Which of 12 crystals that contain arsenic reaches a minimum direct gap of 1.6 eV, to within 0.1 eV? Candidates are calculated in turn with LDA in Elk. All structures were first relaxed with PBEsol and then used for these calculations. Each candidate comes with a known mean atomic mass, listed here.

| candidate | structure | mean atomic mass (u) |
|---|---|---|
| BAs | wurtzite | 42.9 |
| Ba4As2O | I4/mmm | 102.2 |
| ScAlAs2 | P-4m2 | 55.4 |
| GaBAs2 | P-4m2 | 57.6 |
| Al3Sb2As | I-4m2 | 66.6 |
| In2BAsP2 | Imm2 | 62.9 |
| Sr4As2O | I4/mmm | 73.8 |
| Ca3AsCl3 | Pm-3m | 43.1 |
| Al4Sb3As | I-42m | 68.5 |
| RbMg4As2P | P4/mmm | 45.4 |
| CaMgAsBr | Pmm2 | 54.8 |
| GaAlAs2 | R3m | 61.6 |

The choice is guided by earlier results for crystals that contain arsenic: in these, a higher mean atomic mass mostly comes with a smaller minimum direct gap.

For GaBAs2, the first candidate, the result is 0.6 eV.

The value is too low, which points to a lower mean atomic mass. The next candidate, Ca3AsCl3 at 43.1 u, gives 1.6 eV.

With this result the crystal sought is found, and no further candidates are examined.